### Screening crystals of space group R3m for a set minimum direct gap

Candidate by candidate, r2SCAN+D3(BJ) calculations in the unnamed code test 9 crystals of space group R3m for a minimum direct gap within 0.09 eV of 0.59 eV.

Earlier work has calculated the mean nearest-neighbour distance for all candidates. The table lists them.

```
candidate  mean nearest-neighbour distance (Å)
In2TeSe                                  2.741
Bi2Te3                                   3.094
Si4GeC5                                  1.888
ZrHf2GeO8                                2.105
InBiTe3                                  2.999
InBiSe3                                  2.784
GaInTeSe                                 2.632
InBiS3                                   2.658
InSe                                     2.643
```

The search draws on a trend in earlier results for crystals of space group R3m. Those with a larger mean nearest-neighbour distance mostly show a smaller minimum direct gap.

1. InBiS3 goes first, with a minimum direct gap of 1.52 eV.
2. That is too high, so we pick a crystal with a larger mean nearest-neighbour distance: InBiTe3, with 2.999 Å. It gives 1.10 eV.
3. To bring the value down, we try Bi2Te3, with a mean nearest-neighbour distance of 3.094 Å, which is larger. It returns 0.59 eV.

That matches the target of 0.59 eV, and the search ends after three runs.